Adjusting the strain along [110] under uniaxial stress to reach a target density in Ti2N (rutile)

At which strain along [110] under uniaxial stress does the density of Ti2N (rutile) reach 5.066 g/cm³, within 0.004 g/cm³? To answer this I ran calculations with HSE06 in the unnamed code. Only the settings -1.5, -0.75, 0, +0.75 and +1.5 % can be run, and no values in between.

The starting point was 0 %, where the result was 5.034 g/cm³. It is known that stretching a crystal usually lowers its density. As the value was too low, the next run used −0.75 %, and the result was 5.058 g/cm³. This was a step in the right direction but not a sufficient one, so I went on to −1.5 %. It gave 5.080 g/cm³. The search ends without a suitable setting. Between the neighbouring settings −1.5 % and −0.75 %, the results enclose 5.066 g/cm³, yet both fall outside the tolerance. The nearest is −0.75 %, at 5.058 g/cm³, and linear interpolation places the target at roughly −1.02 %.